Runs with PET-OMat-S in UPET determine the share of As replaced by Sb at which AlAs (zinc blende) has a lattice parameter a of 6.1042 Å, within 0.0200 Å. Runs are possible at 0, 25, 50, 75 and 100 % only.

At 0 %, the first calculation gives 5.7330 Å.
The opening run takes the outermost setting and falls short of the target. No setting lies further out, so the next candidate is 25 %. It gives 5.8596 Å.
A straight line through the last two runs reaches the target at about 73 %. The nearest available setting is 75 %, and it gives 6.1066 Å.
The value falls within the tolerance of the target, which ends the search.